**Finding the pressure that gives Zn3SeS2 (P3m1) the wanted minimum direct gap**

We want to know at what pressure the minimum direct gap of Zn3SeS2 (P3m1) comes to 2.65 eV, give or take 0.03 eV. To find out, we run G0W0@PBE in ABINIT. The crystal structures had been relaxed with PBEsol before these calculations. Runs can only be done at the following settings: 0, 1.5, 3 and 6 GPa.

The first run, at 3 GPa, gives 2.59 eV. Too low so far. To see which way the value moves, we try 0 GPa and get 2.42 eV. Wrong direction. The next setting, 6 GPa, lies on the other side and gives 2.73 eV. Here the search runs out of settings. 2.65 eV lies between what 3 GPa and 6 GPa give, but both results are outside the tolerance. The nearer one comes from 3 GPa, with 2.59 eV. A straight line between the two results suggests about 4.3 GPa as the setting that would reach the target.